Which shear strain between [001] and [110] brings MgTe (zinc blende) to the desired minimum direct gap

The task was to determine the shear strain between [001] and [110] that brings the minimum direct gap of MgTe (zinc blende) to 2.93 eV within 0.01 eV. I used r2SCAN in the unnamed code for this. The calculations can only be carried out at 0, +2.25, +4.5 and +6.75 %, so the answer is limited to these settings.

The first run, at 0 %, gave 3.11 eV. With the extreme setting of the first run giving too high a result, every remaining candidate lay on a single side of it. Of these, +2.25 % was tried next, and the calculation returned 3.03 eV.

A linear estimate based on the last two runs gives about +5.1 %, so I took the nearest available setting, +4.5 %. It gave 2.94 eV. With this result the target is met within the tolerance, after three runs.

All runs referred to so far appear in the table below, in the sequence in which they were performed.

```
strain (%)	minimum direct gap (eV)
0	3.11
2.25	3.03
4.5	2.94
```